One candidate at a time, the density of states near the Fermi level of 10 films that contain silicon is calculated with r2SCAN in the unnamed code until one lies within 0.01 states/eV per atom of 0.52 states/eV per atom. For each candidate, the mean nearest-neighbour distance is already known from earlier calculations:

```
candidate           crystal structure                     film  mean nearest-neighbour distance (Å)
Y2AlSi2(100)                     Immm                    6.1 Å                               2.6823
Co2PdSi6(10-10)                 P-3m1                    6.5 Å                               2.2809
SiSn2Pb(11-20)                    R3m                    6.7 Å                               2.7176
ZrTiSi4(010)                     Amm2                    9.0 Å                               2.4981
Mn5Al3Co10Si2(110)                  –  10 Å, Si at the surface                               2.3829
PtSi(100)                        Pnma                    5.6 Å                               2.3646
Ba3Al2Si2(010)                      –  10 Å, Ba at the surface                               2.8814
Co2PtIrSi4(010)                     –  12 Å, Ir at the surface                               2.2701
Ta10Ni2Si3(101)                     –  10 Å, Ni at the surface                               2.5459
MoSiGe(110)                      I4mm                    4.6 Å                               2.5065
```

In earlier results for films that contain silicon, the density of states near the Fermi level is mostly higher where the mean nearest-neighbour distance is larger. This is used to choose the next candidate. The search opens with Co2PtIrSi4(010), which gives 0.29 states/eV per atom. This is too low, so a crystal with a larger mean nearest-neighbour distance is next: Ta10Ni2Si3(101), with 2.5459 Å. It gives 0.92 states/eV per atom. A straight line through the last two results puts the target at a mean nearest-neighbour distance of about 2.3708 Å. Of those left, PtSi(100) comes nearest (2.3646 Å), and it gives 0.53 states/eV per atom. That value lies close enough to 0.52 states/eV per atom, and this crystal ends the search after three runs.